## A search among crystals of space group P3m1 for a chosen Fermi velocity

Which of 10 crystals of space group P3m1 has a Fermi velocity of 4.62 ×10⁵ m/s, within 0.20 ×10⁵ m/s? To find out, I calculated the Fermi velocity of the candidates one at a time with PBE in Elk. For the structures themselves, I relied on an earlier relaxation with PBEsol. Each candidate's mean atomic mass, known in advance, is given below:

```
candidate  mean atomic mass (u)
GaCuSO                     45.3
ZnCuO2                     40.2
TaNbN                      96.0
TiWN                       81.9
AlCuAg                     66.1
TiWC                       81.2
TiMoN                      52.6
AlNiCu                     49.7
NbMoSi                     72.3
TiCrN                      38.0
```

Earlier results for crystals of space group P3m1 show that those with a higher mean atomic mass mostly have a higher Fermi velocity. I used this to guide the choice of candidates. I began with GaCuSO, whose Fermi velocity came out as 3.79 ×10⁵ m/s. Since this falls short of the target, I turned to a crystal with a higher mean atomic mass, namely TiMoN (52.6 u), and obtained 4.92 ×10⁵ m/s. The last two results, taken on a straight line, point to a mean atomic mass of about 50.7 u. With 49.7 u, AlNiCu comes nearest of the remaining candidates, and its result was 4.89 ×10⁵ m/s. I regret that the search ended without finding a crystal that meets the requirement. By the rule that guided it and by the results obtained, the mean atomic mass of the wanted crystal should fall between 45.3 u and 49.7 u. No untried candidate lies in that interval. Of all the crystals computed, AlNiCu came closest, with 4.89 ×10⁵ m/s.